For Ga2GeTe (I-42d), which thickness of a film with (110) faces gives an ionisation energy of 4.930 eV, within 0.006 eV? Each run is an HSE06 calculation in the unnamed plane-wave code. Runs can be made only at 4.2, 8.4, 12.6 and 16.8 Å. Settings in between cannot be run.

The first run is at 8.4 Å. It gives 4.978 eV.

This is too high. One run does not show the direction. A second run at 12.6 Å gives 4.940 eV.

The value moved toward the target but did not reach it. A run further on, at 16.8 Å, gives 4.926 eV.

The target was 4.930 eV. This result is within the tolerance, so the search ends.